## Finding the biaxial strain in the (0001) plane at which HfMoTe3Se (P3m1) reaches a target density

The question addressed here is which biaxial strain in the (0001) plane brings the density of HfMoTe3Se (P3m1) to 7.84 g/cm³, to within 0.01 g/cm³, and it is answered by a series of rev-vdW-DF2 calculations with VASP 6.6.1. Within the present set of calculations, the setting can take only the values -1, 0, +1 and +2 %, and values in between are not accessible.

Starting at +2 %, we obtain 7.57 g/cm³. As the current result is too low and stretching a crystal usually lowers its density, the search continues on the side this indicates, with +1 %. That run gives 7.67 g/cm³. The linear estimate from the last two runs places the target at roughly -0.7 %, so the next run is made at -1 %, the nearest setting available. It gives 7.83 g/cm³. With this value inside the tolerance, the search is complete after three runs.